Our goal here is a density of 7.92 g/cm³ for Ni2Pd2SiGe3 (Pm), within 0.01 g/cm³. We vary the biaxial strain in the (001) plane and calculate each setting with PBE in VASP. The runs are limited to 0, +1.2, +2.4 and +3.6 %, and nothing in between.

We begin with 0 %, which gives 8.07 g/cm³.

Right now we are too high. Here the physics helps: stretching a crystal usually lowers its density. That points us to +1.2 %, which gives 7.99 g/cm³.

The linear estimate from the last two runs puts the target at about +2.3 %. So we go to +2.4 %, the nearest setting we have, which gives 7.92 g/cm³.

That falls inside the tolerance around the target, and we are done after three runs.

This table collects the runs described above, in the order we did them.

| strain (%) | density (g/cm³) |
|---|---|
| 0 | 8.07 |
| 1.2 | 7.99 |
| 2.4 | 7.92 |